At which biaxial strain in the (0001) plane does the density of PtBi2 (P31m) reach 12.355 g/cm³, within 0.020 g/cm³? Calculations with PBE in the unnamed plane-wave code can answer this. Runs were possible at a fixed set of settings only. These were -1.2, 0, +1.2 and +2.4 %.

The search begins at 0 %, with a result of 12.494 g/cm³.
It is known that stretching a crystal usually lowers its density. With the value too high, the search turns to +2.4 %. The result there is 12.255 g/cm³.
Fitting a straight line to the last two runs gives about +1.4 %. So the next run is at +1.2 %. It gives 12.365 g/cm³.
The value is within the tolerance. No further runs are needed.